# A target band gap among crystals that contain hafnium

This brief searches 10 crystals that contain hafnium for a band gap of 2.40 eV within 0.20 eV. Candidates are calculated one by one with PBE in Quantum ESPRESSO.

Earlier calculations give the following formation energy for each candidate.

\begin{tabular}{lr}
\hline
candidate & formation energy (eV/atom) \\
\hline
Sr2CaHf2O7 (I4mm) & -3.2332 \\
HfZnCdGeO6 (R3) & -1.9640 \\
HfTiSbP (P-6m2) & -0.9507 \\
Hf6AlSiC4 (P-6m2) & -0.8714 \\
HfO2 (C2/m) & -3.5041 \\
Hf2CoPt2Si4 (Imm2) & -0.4596 \\
Ba2Hf2SO5 (I4/mmm) & -3.0191 \\
ZrHf3O8 (Amm2) & -3.4684 \\
HfTaMoC3 (C2/m) & -0.5393 \\
Zr2Hf2CN3 (R-3m) & -1.5673 \\
\hline
\end{tabular}

Among crystals that contain hafnium, a higher formation energy has mostly gone with a smaller band gap in earlier results. The choice follows this. The first candidate is Hf6AlSiC4, with a band gap of 0.00 eV. Below target. Next is Ba2Hf2SO5, whose formation energy is lower, at -3.0191 eV/atom. It returns 2.30 eV. This crystal is the one sought, and the search ends.